## Crystals that contain oxygen: a search by longitudinal speed of sound

Goal: a longitudinal speed of sound of 8.492 km/s, within 0.100 km/s. Candidates: 15 crystals that contain oxygen. Method: PBE in VASP, one candidate per run. Earlier calculations give the volume per atom of each candidate. The table lists them.

| candidate | structure | volume per atom (Å³) |
|---|---|---|
| GeSiO3 | cubic perovskite | 9.4 |
| MgZnGe2O6 | R3 | 10.2 |
| CaTiTeO2 | P3m1 | 16.8 |
| ScInCdO4 | R3m | 14.2 |
| Ba2HfO4 | I4/mmm | 17.1 |
| SrTiAl2O6 | P4/mmm | 10.1 |
| Mg2ZrHfO6 | P4/mmm | 13.7 |
| ZnAl2O4 | spinel | 9.8 |
| MgTiGeSnO6 | R3 | 12.1 |
| ZnIn4CdO8 | F-43m | 13.9 |
| SiPbO3 | cubic perovskite | 10.5 |
| YFeO3 | cubic perovskite | 10.8 |
| LiMgOs2O6 | R32 | 10.5 |
| Hf2GeSnO8 | Immm | 12.0 |
| NaLiMgC2O6 | R3 | 10.7 |

The rule for crystals that contain oxygen is simple. A larger volume per atom mostly comes with a lower longitudinal speed of sound. So volume per atom guides the search.

MgZnGe2O6 is calculated first. Its longitudinal speed of sound is 6.973 km/s. The result is below the target. We pick a crystal with a smaller volume per atom. This is GeSiO3, at 9.4 Å³. It gives 8.634 km/s. The last two results give a straight line. The target lies at a volume per atom of about 9.5 Å³. Of the candidates left, ZnAl2O4 is closest (9.8 Å³). It gives 8.492 km/s. This crystal fits. The search stops here.